We want the lattice parameter c of MnAu2 (I4/mmm) to come to 8.64 Å, within 0.01 Å, by changing the pressure. Calculations with PBE in VASP show when it does. Keep in mind that runs can be done at 0, 5, 10 and 15 GPa and nowhere in between.

The search begins at 0 GPa, which gives 8.76 Å. The current value is too high. Since pressure usually shortens the lattice parameters, we choose 5 GPa, and the result is 8.69 Å. Draw a straight line through the last two results: it hits the target near 8.6 GPa. The nearest setting we can use is 10 GPa, and it gives 8.63 Å. This meets the target within the tolerance, and the search ends.